# Tuning the mean nearest-neighbour distance of Zn4SiSn3P8 (C2) by varying the biaxial strain in the (001) plane

A value of the biaxial strain in the (001) plane is looked for at which the mean nearest-neighbour distance of Zn4SiSn3P8 (C2) lies within 0.0020 Å of 2.3749 Å. The calculations are done in UPET 0.3.1 with PET-MAD-S 1.6. Calculations can be run only at the following settings: -1.2, 0, +1.2 and +2.4 %.

The search is started at -1.2 %, where 2.3489 Å is obtained.

So far the result is too low. It is known that stretching a crystal usually moves its atoms apart. Accordingly, 0 % is tried next, and 2.3623 Å is obtained.

By a linear estimate through the last two points, about +1.1 % would be needed. The run is therefore made at +1.2 %, the nearest available setting, and gives 2.3746 Å.

The result is close enough to the target, 2.3749 Å, and no further runs are needed. In total, three runs were made.